At which biaxial strain in the (110) plane does the minimum direct gap of LiCl (rock salt) come to 7.02 eV, within 0.02 eV? The question was answered with r2SCAN calculations carried out in VASP. Runs are available at -2, -1, 0, +1 and +2 % and at no other settings, which means the setting in question can only be one of these.

Starting at 0 %, the calculation gives 7.29 eV. Being too high, this value calls for a second run to settle the direction, made at −1 % and giving 7.33 eV. The change took the value further from the target, so the next setting, +2 %, lies on the other side. It gives 7.02 eV. That is close enough to 7.02 eV to fall within the tolerance, and no further runs were needed.